There are 9 crystals that contain arsenic to choose from, and the goal is a minimum direct gap of 4.127 eV within 0.050 eV. Candidates are calculated in turn with r2SCAN+rVV10 in VASP. These runs start from structures that had already been relaxed with PBE+D3(BJ).

Here is the mean atomic mass for all candidates, which was known beforehand.

| candidate | structure | mean atomic mass (u) |
|---|---|---|
| AlB5As6 | P-62m | 44.2 |
| MoAsBr | R3m | 83.6 |
| Al2AsPO8 | P222 | 24.0 |
| ScAsTeSe2 | R3m | 81.1 |
| Al2B2AsN3 | Pmm2 | 24.1 |
| SbAsTe2Se | R3m | 106.2 |
| Sb2As2Te3S3 | C2/m | 87.2 |
| AuBiAsBr | R3m | 140.2 |
| GeAsSe | Pnna | 75.5 |

For crystals that contain arsenic, earlier results link a higher mean atomic mass to a smaller minimum direct gap in most cases. This is used to pick the next candidate.

The first candidate is AuBiAsBr, with a minimum direct gap of 1.065 eV.

Too low. The next candidate is AlB5As6, whose mean atomic mass is lower at 44.2 u, and it gives 0.734 eV.

Against the rule of thumb, AlB5As6 took the value further from the target. Clearly the mean atomic mass does not decide everything, and the search continues. To bring the value up, the next candidate has a lower mean atomic mass: Al2AsPO8 (24.0 u). The result is 4.145 eV.

The value is acceptably close to 4.127 eV, which makes this crystal the answer.